At which thickness of a film with (11-20) faces does the ionisation energy of GaInAs2 (R3m) reach 4.97 eV, within 0.01 eV? Calculations with PBE+D3(BJ) in VASP answer this. Before these calculations, all crystal structures had been relaxed with r2SCAN. The available settings are limited to 6.2, 8.3, 10.4 and 12.5 Å.

A first calculation at 8.3 Å yields 4.94 eV. This is below the target. To learn which way to go, a second run is made at 10.4 Å. It gives 4.87 eV. That moved away from the target. So the search turns to the other side, at 6.2 Å, which gives 4.97 eV. This is within the tolerance of the target. The search ends with three runs in total.